Target: a minimum direct gap of 4.37 eV, within 0.10 eV, among 9 crystals of three elements. Each candidate is calculated in turn with MS0 in VASP 6.6.1. The underlying structures come from a prior relaxation with r2SCAN. The candidates, with their known mean atomic mass:

| candidate | structure | mean atomic mass (u) |
|---|---|---|
| MgZnS2 | Pmc2_1 | 38.45 |
| MgZnSe2 | Pmc2_1 | 61.91 |
| PtSnSe4 | Imma | 104.95 |
| MgZnTe2 | Pmc2_1 | 86.22 |
| Ru2SiGe | P2_1 | 75.71 |
| PtSnS4 | Imma | 73.67 |
| LiAlO2 | P4_12_12 | 16.48 |
| NaAlO2 | P4_12_12 | 20.49 |
| MgZnO2 | Pmc2_1 | 30.42 |

Among crystals of three elements, a higher mean atomic mass has mostly gone with a smaller minimum direct gap in earlier results. The search uses this as a guide.

The minimum direct gap of PtSnS4, the first candidate, comes out as 1.53 eV. Too low, so we move to a lower mean atomic mass: NaAlO2, with 20.49 u, gives 4.39 eV. With the target of 4.37 eV met within tolerance, this crystal ends the search. In total, two runs were made.